# Dependence of the mean nearest-neighbour distance of Sr2TiNbO6 (P4/mmm) on strain along [001] under uniaxial stress

The question is at which strain along [001] under uniaxial stress the mean nearest-neighbour distance of Sr2TiNbO6 (P4/mmm) comes to 2.115 Å to within 0.001 Å. It is answered by calculations with PBEsol in VASP 6.6.1. The protocol allows calculations at -2.4, -1.2, 0, +1.2 and +2.4 % and at no intermediate or further settings.

An initial run at +2.4 % returns 2.134 Å. At this stage the result is too high, and stretching a crystal usually moves its atoms apart. Setting +1.2 % is therefore run next. It gives 2.130 Å. The last two runs, joined by a straight line, place the target at about -3.3 %. At -2.4 %, the nearest setting available, the result is 2.105 Å. Estimate (straight line through the last two runs): about -1.0 %. Next run at -1.2 %, nearest available. Result: 2.115 Å. This meets the target of 2.115 Å within the tolerance, and the search stops here.